Runs with PBEsol in GPAW are used to find the strain along [010] under uniaxial stress that brings the mean nearest-neighbour distance of Al4NiCuIr2 (Cmmm) to 2.5347 Å, within 0.0006 Å. The choice is limited to -1.2, 0, +1.2 and +2.4 %, since runs are possible only there.

The first result, at 0 %, is 2.5308 Å.
So far the result is too low, and stretching a crystal usually moves its atoms apart. The search therefore continues with +1.2 %, giving 2.5349 Å.
That lies close enough to the target of 2.5347 Å, and the search stops here.
Between the runs, exactly 2.5347 Å corresponds to about +1.14 %.